The search described here concerns the share of Ba replaced by Sr at which the volume per atom of BaZrO3 (cubic perovskite) attains 15.137 Å³, allowing a deviation of 0.030 Å³. It relies on calculations with SevenNet-0+D3(BJ), run in SevenNet 0.13.0. The set of permitted settings comprises 0, 25, 50, 75 and 100 % and nothing beyond these.

The first run, at 25 %, gives 15.005 Å³.

As the value is too low and the direction of change is not yet known, a second run at 0 % is performed, with a result of 15.155 Å³. This agrees with the target within the tolerance, so no further calculation is required.